For AlSb (zinc blende), the question was at which biaxial strain in the (001) plane its volume per atom would equal 27.9 Å³, to within 0.1 Å³. Runs with r2SCAN+rVV10 in VASP were made to answer it. Runs could be performed only at -4.5, -3, -1.5 and 0 %.

The first value obtained, at 0 %, was 29.3 Å³. The value so far was too high. Since stretching a crystal usually gives it more volume, the next run used -3 %, which gave 28.4 Å³. A straight line through the last two runs reached the target at about -4.7 %. The nearest available setting was -4.5 %, which gave 27.9 Å³. This was within the tolerance, and the search ended there.